Which share of Ni replaced by Co brings the basal-plane product of resistivity and mean free path of AlNi (CsCl type) to 17.073 ×10⁻¹⁶ Ω m², within 0.500 ×10⁻¹⁶ Ω m², was established by successive PBE calculations with VASP. Only the settings 0, 33.3, 66.7 and 100 % can be examined, as the runs are restricted to these values.

The value obtained at 0 %, the starting point, is 7.297 ×10⁻¹⁶ Ω m². With the first run placed at one end of the range of settings and its result too low, the remaining candidates all lay on one side, and the following run, at 66.7 %, gave 11.763 ×10⁻¹⁶ Ω m². Continuing in the same direction, the calculation at 100 % gives 17.037 ×10⁻¹⁶ Ω m². That result falls within the tolerance, which brought the search to an end.